# Determination of the biaxial strain in the (001) plane at which AlGa2Sb3 (I-4m2) attains a prescribed density

Calculations with PBEsol, performed in SIESTA, are used to find the biaxial strain in the (001) plane that brings the density of AlGa2Sb3 (I-4m2) to 5.206 g/cm³ within 0.009 g/cm³. The settings accessible to the calculations are restricted to -3, -2, -1 and 0 %.

The initial run is performed at -2 % and gives 5.140 g/cm³.
It is known that stretching a crystal usually lowers its density. With the value so far too low, -3 % was therefore calculated next, giving 5.201 g/cm³.
The target value, 5.206 g/cm³, is thus reached within the tolerance, and the search was stopped.